The task is to find out at which pressure the mean nearest-neighbour distance of SrTe (rock salt) equals 3.37 Å, within 0.01 Å, using calculations with PBE in CP2K. One practical point before we go on: calculations can be done only at 0, 0.5, 1 and 2 GPa.

At 0.5 GPa, the first calculation gives 3.35 Å. The value so far is too low. Since pressure usually brings the atoms closer together, the next run uses 0 GPa, and it gives 3.37 Å. We have hit the target of 3.37 Å closely enough, so no more runs are needed. In total the search took two runs.